Solution sheet: isotropic strain and the energy above the undeformed crystal of ZnSnAs2 (chalcopyrite)

At which isotropic strain does the energy above the undeformed crystal of ZnSnAs2 (chalcopyrite) reach 10 meV/atom, within 2 meV/atom? Calculations with PBEsol in the unnamed code answer this. The available settings are -3, -2.25, -1.5 and −0.75 %, and no others.

First run: −3 %. Result: 43 meV/atom. The value so far is too high. We know that the energy rises as the crystal is deformed further. So the next setting is −2.25 %. It gives 24 meV/atom. This moved toward the target, but not far enough. The next run is at −0.75 %. It gives 2 meV/atom. The target is between the values at −2.25 % and −0.75 %. We try −1.5 % and get 10 meV/atom. The result is close enough to 10 meV/atom. The search ends after four runs.

The runs are collected in the following table, in the order they were made.

| strain (%) | energy above the undeformed crystal (meV/atom) |
|---|---|
| −3 | 43 |
| −2.25 | 24 |
| −0.75 | 2 |
| −1.5 | 10 |